Runs with GFN1-xTB in tblite search for the pressure that brings the volume per atom of W3MoSe12 (P4) to 26.0 Å³, within 0.1 Å³. At 0, 1, 2 and 4 GPa a run is possible, and at no other setting.

At 0 GPa, the first result is 26.2 Å³. Because pressure lowers the volume per atom, a value that is too high calls for a move toward 2 GPa. There the result is 24.9 Å³. The target lies between the results at 0 GPa and 2 GPa. So 1 GPa, between them, comes next. It gives 25.5 Å³. The search ends without a match. Between the neighbouring settings 0 GPa and 1 GPa the target of 26.0 Å³ is crossed, yet both results miss the tolerance. 0 GPa comes closest, at 26.2 Å³. Linear interpolation puts the target near 0.3 GPa.